## Crystals of space group R3m: screening by Young's modulus

Among 12 crystals of space group R3m, one is sought whose Young's modulus equals 27 GPa to within 5 GPa. Candidates are calculated in turn with SevenNet-0, using SevenNet.

The volume per atom of each candidate, known from earlier calculations, is listed in the table below.

| candidate | volume per atom (Å³) |
|---|---|
| Mg2ZnCd2Te5 | 34.190 |
| KVS2 | 20.840 |
| CaZrO2F2 | 12.798 |
| MgZnCd2O4 | 14.606 |
| La2PdPtBi2 | 28.276 |
| ZnHgTeS | 28.208 |
| ZrSn3TeS7 | 25.213 |
| Ga5SbAs4 | 24.901 |
| LiMg5O3F5 | 11.335 |
| MnZnS2 | 21.145 |
| HfTaSiC | 14.821 |
| Sc2Al2SiC2 | 16.061 |

The choice follows a trend seen in earlier results for crystals of space group R3m, in which a larger volume per atom mostly goes with a lower Young's modulus. Starting with Sc2Al2SiC2, one obtains a Young's modulus of 49 GPa. Being too high, this result points to a crystal with a larger volume per atom. The choice falls on KVS2 (20.840 Å³), which yields 59 GPa. This runs counter to the guiding tendency: KVS2 is further from the target than before. The volume per atom accounts for the result only in part, and the search continues. Being too high, this result points to a crystal with a larger volume per atom. The choice falls on Ga5SbAs4 (24.901 Å³), which yields 57 GPa. As the result exceeds the target, the next candidate should have a larger volume per atom. La2PdPtBi2, with 28.276 Å³, gives 63 GPa. The calculation for La2PdPtBi2 does not follow the rule of thumb, as the result moves away from the target. Other factors besides the volume per atom are evidently involved, and further candidates are considered. A larger volume per atom is called for, as the last value was too high. For Mg2ZnCd2Te5, with a volume per atom of 34.190 Å³, the calculation gives 31 GPa. This crystal therefore meets the requirement, and the search ends.